Calculations with PET-OMAD-S in UPET were made, one candidate at a time, to find which of 12 crystals that contain sulfur reached a shear modulus of 63.72 GPa, within 1.00 GPa. For each candidate, the volume per atom from earlier calculations is collected in the table below.

\begin{tabular}{lrr}
\hline
candidate & structure & volume per atom (Å³) \\
\hline
ScBiS2 & C2/c & 23.8 \\
NaGaSnS4 & I-4 & 25.7 \\
Re3Bi2S3 & P-62m & 19.0 \\
MgCd2S3 & Imm2 & 24.0 \\
GaAuSnS4 & I-4 & 22.9 \\
BeS & wurtzite & 14.2 \\
YSc3S4 & Pm-3m & 18.0 \\
La4SeSO4 & C2/m & 20.0 \\
AlGaS3 & R3c & 17.5 \\
Mg6TeSe2S3 & Cm & 25.3 \\
BPS4 & I-4 & 18.6 \\
InAgS2 & I-42d & 23.9 \\
\hline
\end{tabular}

Earlier results for crystals that contain sulfur showed that those with a larger volume per atom mostly had a lower shear modulus, and this guided the choice of candidates.

The first candidate was La4SeSO4, whose shear modulus came out as 38.66 GPa. As the result lay below the target, BeS was taken next for its smaller volume per atom of 14.2 Å³, and it gave 63.64 GPa. This was the crystal that had been sought, and the search ended there.